Which of 10 crystals that contain fluorine has a density of 2.628 g/cm³, give or take 0.200 g/cm³? To answer this, we calculate the density of one candidate after another, using PBE in the unnamed code. The mean atomic mass of every candidate is known in advance and is given in the following table.

| candidate | mean atomic mass (u) |
|---|---|
| In3F (Cu3Au type) | 91 |
| Sc2NF3 (P2_1) | 27 |
| WF2 (rutile) | 74 |
| HfF5 (P6/mmm) | 46 |
| Na3F4 (Im-3m) | 21 |
| PbF (R-3m) | 113 |
| AlClF2 (P6/mmm) | 25 |
| Si2F3 (R-3m) | 23 |
| Ge5F (P6/mmm) | 64 |
| TeS2F2 (P6mm) | 46 |

Among crystals that contain fluorine, earlier results show that the density is mostly higher when the mean atomic mass is higher, which gives us a sensible order in which to test the candidates.

We begin the search with Ge5F, obtaining a density of 6.104 g/cm³.

Since we are above the target, the next candidate should have a lower mean atomic mass. We choose Na3F4, whose mean atomic mass is 21 u, and get 2.664 g/cm³.

This crystal is therefore the one we were looking for, and the search ends here.